We want to know at which biaxial strain in the (001) plane the density of CsCuO2 (Cmcm) comes to 4.443 g/cm³, give or take 0.010 g/cm³. The calculations were done with PET-MAD-S 1.6 in UPET. I should say that runs are possible at -1.5, -0.75, 0, +0.75 and +1.5 % and at nothing in between.

I started at 0 %, which gave 4.359 g/cm³. The value so far is too low. Since stretching a crystal usually lowers its density, the next setting belongs on the side that corrects this, so I tried -0.75 %, which gives 4.420 g/cm³. The result moved towards the target but didn't reach it, so I went on to -1.5 %, which gave 4.480 g/cm³. Neither -1.5 % nor -0.75 % gives a result within the tolerance, although they are neighbouring settings and 4.443 g/cm³ lies between their results. Of the two, -0.75 % comes closest, at 4.420 g/cm³. Drawing a straight line between the two results puts the target at about -1.04 %.